Using CP2K 2026.2 with LDA, we calculate the electron affinity of 9 films that contain zinc, one at a time, looking for a value of 4.108 eV within 0.040 eV. The geometries come from an earlier relaxation with HSE06.

The table below lists the band gap of every candidate, taken from earlier calculations.

```
candidate           crystal structure    film  band gap (eV)
Zn4CdTeSe4(010)                  Imm2   6.2 Å          1.055
ZnAlNO(100)                    Pca2_1   5.5 Å          2.097
Y2ZnNiO6(11-20)                   R-3   8.1 Å          0.338
Zn2Cd3Te3S2(11-20)                R3m   6.4 Å          1.595
ZrZnN2(11-20)                    P3m1   8.2 Å          2.108
Zn3HgS4(11-20)                   P3m1   7.7 Å          1.812
Mg2ZnCdO4(11-20)                 P3m1   5.0 Å          1.526
HgZnTe2(110)                    I-42d   8.9 Å          1.186
Zn2GaNO2(100)                  Cmc2_1  14.4 Å          1.307
```

Among films that contain zinc, a larger band gap has mostly gone with a smaller electron affinity in earlier results. This helps us decide which candidate to try.

For ZrZnN2(11-20), the first candidate, the calculated electron affinity is 2.634 eV. The value lies below the target, and the next choice is therefore HgZnTe2(110), with a smaller band gap of 1.186 eV. Its result is 4.032 eV. The last two results, joined by a straight line, point to a band gap near 1.136 eV. We therefore try Zn4CdTeSe4(010) (1.055 eV), the nearest remaining candidate, and obtain 4.094 eV. As this falls within the tolerance, the search ends with this crystal, after three runs in total.